# Finding the biaxial strain in the (001) plane that gives Cs2GeSnBr3Cl3 (Pmmm) a target in-plane stress

Goal: an in-plane stress of 0.9 GPa (tolerance 0.2 GPa) for Cs2GeSnBr3Cl3 (Pmmm), by adjusting the biaxial strain in the (001) plane. Method: PBEsol in GPAW. Calculations can be carried out at -3, -1.5, +1.5 and +3 % and at no other setting.

At -1.5 %, the first result was -1.1 GPa.

At this point the result is too low. I know that more stretching needs more tensile stress, so the next setting to try is +1.5 %. It gave 0.9 GPa.

The result lies within the tolerance of the target, so no further runs are needed.